### Which of the crystals that contain zirconium has the wanted volume per atom

To find which of 12 crystals that contain zirconium comes within 0.40 Å³ of a volume per atom of 9.44 Å³, I ran r2SCAN+SOC in the unnamed code for one candidate at a time. For every candidate, the mean atomic mass is known in advance:

```
candidate,mean atomic mass (u)
ZrNbC2 (P-3m1),52
ZrHfTa2Si2 (Fmm2),115
ZrNb5N6 (P-6m2),53
ZrMo2CN2 (P3m1),54
ZrHf3N4 (I4/mmm),85
ZrTa (Cmmm),136
ZrZn4Sb2As2 (P4/mmm),83
ZrV3N4 (I4/mmm),38
ZrZn4As2N2 (P4/mmm),59
KZr2BiO6 (Fm-3m),53
ZrB2 (P6/mmm),38
Zr4Si7Ge (Cm),53
```

For crystals that contain zirconium, earlier results show a larger volume per atom mostly in those with a higher mean atomic mass. The search follows this.

For ZrHfTa2Si2, the first candidate, the result is 17.21 Å³. Since the value is too high, the next choice is ZrMo2CN2, whose mean atomic mass is lower at 54 u. The result is 10.89 Å³. The result is above the target, so I took ZrV3N4, with a lower mean atomic mass of 38 u. It gives 9.60 Å³. This is the crystal in question. The search is finished after three runs.